The aim is to find, among 11 crystals of space group Cmmm, a crystal whose mean nearest-neighbour distance is 2.00 Å within 0.03 Å. We use SCAN in VASP and calculate one candidate at a time.

Below, each candidate is shown with its mean atomic mass, which is known beforehand.

| candidate | mean atomic mass (u) |
|---|---|
| ScNbO4 | 34 |
| TiNbAl6 | 38 |
| HfGe2SnO8 | 48 |
| TiW2MoSi8 | 61 |
| AlWSe4 | 88 |
| NbV3O8 | 31 |
| CoNi2RuSi8 | 42 |
| TiPbO4 | 53 |
| NbW2MoSi8 | 65 |
| Nb5MoN6 | 54 |
| NbW | 138 |

The choice is guided by a trend seen in earlier results for crystals of space group Cmmm: a higher mean atomic mass mostly means a larger mean nearest-neighbour distance. We start with TiNbAl6, which gives 2.69 Å. We need a lower value, so we choose NbV3O8 with its lower mean atomic mass of 31 u. It gives 1.94 Å. A straight line through the last two points reaches the target at a mean atomic mass near 32 u. The best match left is ScNbO4, with a mean atomic mass of 34 u, which gives 1.99 Å. ScNbO4 gives 1.99 Å, which meets the target. We needed three runs.